### Selection of a crystal by formation energy from crystals that contain bismuth

The task was to identify which of 12 crystals that contain bismuth has a formation energy of -1.88 eV/atom within 0.06 eV/atom. The formation energy was computed successively for individual candidates with PBE+D3(BJ) in the unnamed code.

The following table gives the known mean atomic mass of each candidate.

| candidate | structure | mean atomic mass (u) |
|---|---|---|
| AuBiS2 | P3m1 | 117.52 |
| BiSbBr | Cm | 136.88 |
| BiSbS3 | P2_1/m | 85.38 |
| BiAsTe2S | R3m | 114.23 |
| Bi3Sb3Te5Se4 | Cm | 129.74 |
| RuBiO3 | R-3 | 71.61 |
| BiAsF10 | P4/m | 39.49 |
| Bi3SbTe3Se3 | Pm | 136.84 |
| BiSbS2I2 | Pmn2_1 | 108.11 |
| AuBiF4 | Cmmm | 80.32 |
| Zn6Bi3BrCl2 | P31m | 97.50 |
| ScBiTe2Se | R3m | 117.62 |

The choice of candidates was guided by earlier results for crystals that contain bismuth, in which a higher mean atomic mass mostly goes with a higher formation energy.

1. The first candidate, BiSbBr, gives a formation energy of -0.33 eV/atom.
2. The value lies above the target. The next candidate, RuBiO3, has a lower mean atomic mass of 71.61 u and gives -0.88 eV/atom.
3. With the value above the target, the search moved to BiAsF10, a crystal with a lower mean atomic mass (39.49 u), which gives -1.86 eV/atom.

With the tolerance met, this crystal is identified as the one sought.